### Strain along [11-20] under uniaxial stress required for a target volume per atom in Nb4VC2N3 (P-6m2)

The question was at which strain along [11-20] under uniaxial stress the volume per atom of Nb4VC2N3 (P-6m2) reached 10.636 Å³, within 0.008 Å³. It was answered with PET-MAD-S 1.6 calculations in UPET. Runs were available for -2.25, -1.5, -0.75 and 0 %, and only for these.

The run at 0 % came first and yielded 10.741 Å³.

-1.5 % was run next and gave 10.634 Å³. It lay on the side indicated by physics, since stretching a crystal usually gives it more volume and the value so far had been too high.

The search ended here, since the result was within the tolerance.